**The density across crystals of space group I-4 that contain sulfur and a match to the target**

Here is how I searched 10 crystals of space group I-4 that contain sulfur for a density of 2.77 g/cm³, to within 0.10 g/cm³. Each candidate was calculated separately with PBEsol in Quantum ESPRESSO. I already had the mean atomic mass for all of them:

```json
[
  {"candidate": "LiZnPS4", "mean atomic mass (u)": 33.08},
  {"candidate": "VBS4", "mean atomic mass (u)": 31.67},
  {"candidate": "Cu2ZnSnS4", "mean atomic mass (u)": 54.93},
  {"candidate": "ZnAlGaS4", "mean atomic mass (u)": 41.48},
  {"candidate": "CdHgSnS4", "mean atomic mass (u)": 79.99},
  {"candidate": "CdSO4", "mean atomic mass (u)": 34.74},
  {"candidate": "LiLaW2S8", "mean atomic mass (u)": 64.17},
  {"candidate": "AlCdSbS4", "mean atomic mass (u)": 55.63},
  {"candidate": "ZrTiS4", "mean atomic mass (u)": 44.56},
  {"candidate": "BeTe4S", "mean atomic mass (u)": 91.91}
]
```

For crystals of space group I-4 that contain sulfur, previous results suggest that a higher mean atomic mass tends to mean a higher density, and I picked candidates accordingly.

I began with Cu2ZnSnS4 and found a density of 4.70 g/cm³. The result exceeded the target, and a candidate with a lower mean atomic mass was chosen, VBS4 at 31.67 u. This gave 2.72 g/cm³. So this one fits, and I did not need to look further.